This section describes a search among 10 crystals of three elements for a volume per atom of 13.82 Å³, within a tolerance of 0.70 Å³. Each candidate was calculated in turn with PW91 as implemented in ABINIT.

The table below lists the mean atomic mass of each candidate, which is already known.

| candidate | structure | mean atomic mass (u) |
|---|---|---|
| ZnCd3O4 | P-43m | 58.33 |
| Pb2SeS | P4/mmm | 131.36 |
| ZnCdSe2 | R3m | 83.93 |
| ZnHgSe2 | R3m | 105.98 |
| TiMoSi2 | P-6m2 | 50.00 |
| Na3SI | Pm-3m | 45.59 |
| KNbO3 | R3m | 36.00 |
| HgZnTe2 | R3m | 130.29 |
| LiNbO3 | R3c | 29.57 |
| MgCuBi | half-Heusler | 98.94 |

Earlier results for crystals of three elements show that those with a higher mean atomic mass mostly have a larger volume per atom. We use this to guide the choice of candidates. For the first candidate, ZnCdSe2, the calculation yields a volume per atom of 26.47 Å³. The value lies above the target. A crystal with a lower mean atomic mass is therefore next: LiNbO3, whose mean atomic mass is 29.57 u. It gives 10.87 Å³. A straight line through the last two results puts the target at a mean atomic mass of about 39.85 u. Of the candidates left, KNbO3 comes nearest (36.00 u), and it gives 13.34 Å³. This crystal therefore meets the requirement, and no further candidates need to be calculated.